Using r2SCAN+D4 in VASP, runs at several settings of the biaxial strain in the (11-20) plane are made until the volume per atom of SiC (wurtzite) lies within 0.030 Å³ of 9.987 Å³. The available settings are limited to -1.6, -0.8, 0, +0.8 and +1.6 %.

At +1.6 %, the first run yields 10.540 Å³. Given that stretching a crystal usually gives it more volume and that the present value is too high, the next run uses +0.8 %. Its result is 10.395 Å³. The last two runs, joined by a straight line, point to about -1.45 %. At -1.6 %, the nearest available setting, the result is 9.979 Å³. The target value 9.987 Å³ is reached within the tolerance, which ends the search.